Among 12 crystals that contain oxygen, one with a volume per atom of 13.76 Å³, within 0.20 Å³, was sought. Candidates were calculated one after another with LDA, using Quantum ESPRESSO.

Each candidate's mean atomic mass had been known before the search and is given here.

| candidate | structure | mean atomic mass (u) |
|---|---|---|
| BaLaAlO4 | I4mm | 52 |
| La2ScTiO6 | P4/mmm | 47 |
| HfGeO4 | I4_1/a | 53 |
| WO3 | P4/nmm | 58 |
| SiGeN2O | Cm | 29 |
| KBaTi2O6 | P4/mmm | 37 |
| WO3 | ReO3 type | 58 |
| Mo2AsPO | P2/m | 63 |
| FeO | rock salt | 36 |
| La2AlRuO6 | Fm-3m | 50 |
| ZrSiGeSnO8 | I-4m2 | 37 |
| Ca2SiGeO6 | Fm-3m | 28 |

The search was guided by a trend seen earlier for crystals that contain oxygen: where the mean atomic mass was higher, the volume per atom was mostly larger as well.

1. The calculation for KBaTi2O6, the starting candidate, gave 11.98 Å³.
2. Too low. The search moved to a higher mean atomic mass and chose La2AlRuO6, at 50 u, which gave 11.10 Å³.
3. For La2AlRuO6, the result departed from the target in spite of its mean atomic mass, so the rule of thumb did not fully hold. To raise the value, Mo2AsPO was calculated next, its mean atomic mass being 63 u and thus higher. The result was 16.53 Å³.
4. Since the value exceeded the target, the next candidate was BaLaAlO4, with a lower mean atomic mass of 52 u. Its result was 13.09 Å³.
5. Taking a linear estimate through the two latest results, the target corresponded to a mean atomic mass of about 54 u. HfGeO4 came nearest with 53 u and gave 10.01 Å³.
6. The value for HfGeO4 ran against the rule of thumb. The mean atomic mass was therefore not the only factor. To raise the value, WO3 (P4/nmm) was calculated next, its mean atomic mass being 58 u and thus higher. The result was 13.64 Å³.

As this crystal met the target of 13.76 Å³, it was taken as the result of the search.